For Li3Sb (Fm-3m), the strain along [110] under uniaxial stress was sought at which the minimum direct gap equalled 2.290 eV to within 0.006 eV. The minimum direct gap was calculated with PBEsol using GPAW. No settings other than -1.6, -0.8, 0, +0.8 and +1.6 % could be used for the runs.

Starting at 0 %, the calculation gave a value of 2.393 eV. Being too high, the result called for a second run, since one run alone did not indicate the direction. At +0.8 %, the value was 2.341 eV.

A linear estimate put the target at approximately +1.58 %. The closest setting that could be used was +1.6 %, where the result was 2.287 eV. This value satisfied the tolerance set for the target, and the search finished after three runs in total.